Calculations with PBEsol in SIESTA are used to search 11 films that contain sulfur. The target is an electron affinity of 1.633 eV, with a tolerance of 0.200 eV. One candidate is calculated at a time. The geometries were not relaxed with the same method. They had been relaxed with PBE in advance.

Earlier calculations give the band gap for every candidate. The following table lists them.

```
candidate,crystal structure,film,band gap (eV)
Ga2S3(010),Cc,6.6 Å,2.00
CdSnS3(11-20),R-3,13.2 Å,0.80
SrS(001),–,"12 Å, Sr at the surface",2.54
RbLuSO(11-20),R3m,5.5 Å,2.07
SnPb4Se3S2(11-20),R-3m,4.3 Å,1.44
In2S3(0001),R-3c,11.9 Å,0.79
CsGaS2(001),C2/c,8.3 Å,2.72
Ge4Se5S3(100),C2,5.1 Å,1.25
Zn4CdSeS4(11-20),R3m,5.9 Å,2.40
Pb3Se2S(11-20),P-3m1,8.7 Å,1.22
BaSrS2(001),–,"12 Å, Ba at the surface",2.18
```

Earlier results for films that contain sulfur show a pattern. Those with a larger band gap mostly have a smaller electron affinity. This guides the choice of candidates. The first candidate is Ge4Se5S3(100). Its electron affinity comes out as 4.371 eV. The result lies above the target. We therefore turn to a crystal with a larger band gap: SrS(001), at 2.54 eV. Its value is 1.611 eV. The search is complete after two runs. This is the crystal sought.